The aim is to find the biaxial strain in the (001) plane at which Ga4SbAs2P (P-42m) has a volume per atom of 25.181 Å³, to within 0.040 Å³. Calculations use GFN1-xTB in tblite. The available settings are 0, +1, +2 and +3 %. No other settings can be run.

First run: 0 %, giving 24.824 Å³. The value so far is too low. Since stretching a crystal usually gives it more volume, the next setting is +1 %. It gives 25.051 Å³. From a straight line through the last two points, the target lies at about +1.6 %. The run at +2 % gives 25.252 Å³. The search ends without a match. The target of 25.181 Å³ sits between the results for +1 % and +2 %. These settings are adjacent, and neither result is close enough. The best is +2 %, giving 25.252 Å³. Interpolating linearly gives an estimate of about +1.6 %.